This entry records the search for a crystal, among 14 crystals of space group Cmmm, with a formation energy of -2.425 eV/atom, within 0.080 eV/atom. The formation energy is calculated with PBEsol in the unnamed code, one candidate at a time. The values of the mean atomic mass, known beforehand for all candidates, are given in the table below.

```
candidate     mean atomic mass (u)
Ti2NbVN4                      37.0
TaVO5                         44.6
Zr3NbC4                       51.8
SrEu                         119.8
Ti2SnPb3O9                    65.3
CoNiPt2                      126.9
Nb5B6                         48.1
GaIn3Te4                     115.6
Pd2Pt3Si3Ge2                 102.8
Al6CoNiRu4                    57.0
NbSbO4                        46.4
WMo                          139.9
Zr3TaC4                       62.8
Zr3VC4                        46.6
```

The search is guided by earlier results for crystals of space group Cmmm: in these, a higher mean atomic mass is mostly accompanied by a higher formation energy.

Calculated first, SrEu gives a formation energy of 0.031 eV/atom. With the value too high, TaVO5 is chosen next for its lower mean atomic mass of 44.6 u. The calculation returns -2.383 eV/atom. With this result inside the tolerance, the crystal sought has been found after two runs.